Goal: the biaxial strain in the (001) plane where CaSO4 (Cmcm)'s minimum direct gap comes to 6.582 eV, within 0.010 eV. Calculations are done with PBEsol in SIESTA. Runs are possible only at -2.4, -1.6, -0.8 and 0 %.

Start at -1.6 %. The result is 6.661 eV. This is above the target. With only one run, the direction is unclear. So we also run at -2.4 %. The result is 6.736 eV. The last two runs give a straight line. It reaches the target at about -0.76 %. We run at -0.8 %, the nearest setting, and get 6.581 eV. The result is close enough to 6.582 eV. The search ends after three runs.